Search among crystals that contain tellurium for a given maximum atomic spin moment

Candidates are drawn from 16 crystals that contain tellurium, and for each in turn the maximum atomic spin moment is calculated with LDA in VASP. The aim is a value of 5.5 μB, within 0.2 μB. For each candidate, the mean nearest-neighbour distance has already been calculated. The values are as follows.

```
candidate           mean nearest-neighbour distance (Å)
MnZnTeSe (R-3m)                                  2.6004
MnCdTeSe (R-3m)                                  2.6543
SmTe (NiAs type)                                 3.1687
VGaAg2Te4 (I-4)                                  2.6116
CeTe (CsCl type)                                 3.2528
Re2TeS3 (P3m1)                                   2.4309
Cr3Te (Fm-3m)                                    2.5588
VWTe2S2 (P3m1)                                   2.4670
TiMoTeS3 (P3m1)                                  2.4468
MnZnTe2 (R3m)                                    2.6177
Mg3FeTe4 (P-4m2)                                 2.6697
CrAgTeSe (R3m)                                   2.5832
Re2TeSe3 (P3m1)                                  2.5331
Cr3Ag3Te3Se2S (Cm)                               2.5035
MnZnTe2 (Pnnm)                                   2.6941
VWTe2Se2 (P3m1)                                  2.5490
```

Within crystals that contain tellurium, earlier work shows that a larger maximum atomic spin moment is mostly found together with a larger mean nearest-neighbour distance, and candidates are chosen accordingly. MnZnTe2 (R3m) is taken first. Its maximum atomic spin moment is 4.0 μB. The result falls short of the target. The next candidate is therefore MnZnTe2 (Pnnm), whose mean nearest-neighbour distance is larger at 2.6941 Å, and it yields 2.7 μB. MnZnTe2 (Pnnm) does not follow the expected tendency: its result moves away from the target, so factors other than the mean nearest-neighbour distance play a part. With the result below the target, SmTe follows, having a mean nearest-neighbour distance of 3.1687 Å, which is larger. Its result is 5.6 μB. With the target of 5.5 μB met within the tolerance, the search ends here, after three runs, with this crystal.